We now ask at which pressure the volume per atom of SiO2 (Pa-3) reaches 7.34 Å³, to within 0.01 Å³, and we answer this with calculations using vdW-DF3-opt1 in Quantum ESPRESSO. We should keep in mind that runs are possible only at 0, 1.5, 3 and 6 GPa.

Starting at 0 GPa, we obtain 7.43 Å³. We know that pressure lowers the volume per atom. With the current value too high, this points us toward 3 GPa, and the run there gives 7.36 Å³. The last step went in the right direction but not far enough, so we move further on, to 6 GPa. It gives 7.30 Å³. No available setting meets the target of 7.34 Å³. It lies between the results for 3 GPa and 6 GPa, which are neighbours, but both miss the tolerance. Of these, 3 GPa comes closest with 7.36 Å³, and linear interpolation places the target at about 4.0 GPa.